# Screening crystals that contain titanium for a given density of states near the Fermi level

The aim is to find, among 13 crystals that contain titanium, one with a density of states near the Fermi level of 0.35 states/eV per atom, to within 0.02 states/eV per atom. Candidates are calculated one after another with r2SCAN+rVV10, using VASP.

Earlier calculations give the following values of mean nearest-neighbour distance for the candidates.

```
candidate,mean nearest-neighbour distance (Å)
Ti3MoSi3Ge (Pmm2),2.5588
TiRh (P4/mmm),2.6849
TiZn3 (Cu3Au type),2.7349
ZrTiC2 (R-3m),2.2405
ZrTi2Si2Ge (Cmmm),2.6163
TiSe2 (P6_3/mmc),2.5727
HfTiTe2Se2 (P3m1),2.6812
TiV2S6 (P-31m),2.3723
TiAu (CsCl type),2.8131
TiSnSe2S2 (P2/m),2.5186
TiH2 (I4/mmm),1.9064
Hf2TiC2N (P3m1),2.2280
TiMoTe4 (P-6m2),2.7541
```

Among crystals that contain titanium, a larger mean nearest-neighbour distance has mostly gone with a higher density of states near the Fermi level in earlier results. The search uses this to pick candidates.

We start with TiH2. Its density of states near the Fermi level comes out as 0.32 states/eV per atom. That is below the target, so the next candidate has a larger mean nearest-neighbour distance: Hf2TiC2N, at 2.2280 Å. It gives 0.20 states/eV per atom. Hf2TiC2N does not follow the rule of thumb: its result is further from the target. Other factors besides mean nearest-neighbour distance play a part, so we go on. Since the value lies below the target, we take TiV2S6, whose mean nearest-neighbour distance is larger at 2.3723 Å. Its result is 0.35 states/eV per atom. So this crystal meets the target 0.35 states/eV per atom, and no further candidates need to be checked.